We sought, among 8 crystals of two elements, one with a transverse speed of sound of 2.793 km/s, within 0.050 km/s. The transverse speed of sound was calculated for one candidate at a time, using RPBE+D3 in GPAW.

Already known for all candidates, the mean atomic mass is shown below.

| candidate | structure | mean atomic mass (u) |
|---|---|---|
| GaN | zinc blende | 41.87 |
| CdTe | wurtzite | 120.00 |
| InP | wurtzite | 72.90 |
| AlSb | zinc blende | 74.37 |
| GaP | zinc blende | 50.35 |
| GaAs | zinc blende | 72.32 |
| AlAs | zinc blende | 50.95 |
| GaSb | zinc blende | 95.74 |

Earlier results for crystals of two elements show that those with a higher mean atomic mass mostly have a lower transverse speed of sound, and this trend guided the choice of candidates.

The first candidate, AlSb, gives a transverse speed of sound of 2.677 km/s. With the value below the target, we turned to GaAs, whose mean atomic mass is lower at 72.32 u, giving 2.825 km/s. Accordingly, this is the crystal being sought, found after two runs.